Finding the biaxial strain in the (111) plane that gives CdSe (zinc blende) the wanted density

Using PET-MAD-S 1.6+D3(BJ) in UPET 0.3.1, we look for the biaxial strain in the (111) plane at which CdSe (zinc blende) reaches a density of 5.553 g/cm³, allowing 0.007 g/cm³ either way. Runs can only be done at the following settings: 0, +0.8, +1.6 and +2.4 %.

We start at 0 % and get 5.602 g/cm³. We know that stretching a crystal usually lowers its density. With the current value too high, that points toward +1.6 %, which comes out at 5.507 g/cm³. A linear estimate based on the last two runs lands at about +0.83 %. The run at the nearest setting, +0.8 %, gives 5.554 g/cm³. This falls inside the tolerance, so the search is finished.

All runs mentioned so far are listed below in the order they were carried out.

| strain (%) | density (g/cm³) |
|---|---|
| 0 | 5.602 |
| 1.6 | 5.507 |
| 0.8 | 5.554 |